### Crystals of space group P2: selection by formation energy

This section searches 10 crystals of space group P2 for one with a formation energy of -0.339 eV/atom to within 0.020 eV/atom, calculating the formation energy of each candidate in turn with PET-OMat-S in UPET. Values of the mean nearest-neighbour distance from earlier calculations are given for each candidate in the table below.

<table>
<tr><th>candidate</th><th>mean nearest-neighbour distance (Å)</th></tr>
<tr><td>MnFe3Ni7Pt5</td><td>2.56</td></tr>
<tr><td>HfTa2Si2Ge4</td><td>2.64</td></tr>
<tr><td>TiNbVSi6</td><td>2.53</td></tr>
<tr><td>SnBiSbTe4</td><td>2.96</td></tr>
<tr><td>ZrHfTi2Si4Ge4</td><td>2.62</td></tr>
<tr><td>GeSn3Pb4</td><td>2.84</td></tr>
<tr><td>Cd6TeSe3S2</td><td>2.67</td></tr>
<tr><td>GeBiSbTe4</td><td>2.88</td></tr>
<tr><td>HfTiTa2Si8</td><td>2.57</td></tr>
<tr><td>TaVTe4Se4</td><td>2.71</td></tr>
</table>

In earlier results for crystals of space group P2, mean nearest-neighbour distance and formation energy mostly rise together, with a larger mean nearest-neighbour distance corresponding to a higher formation energy. Candidates are chosen accordingly.

ZrHfTi2Si4Ge4 is taken first. Result: -0.463 eV/atom.

Since the result falls short of the target, the search turns to TaVTe4Se4, whose mean nearest-neighbour distance is larger, at 2.71 Å. Its result is -0.352 eV/atom.

This meets the target within the tolerance, and the search among the crystals ends here.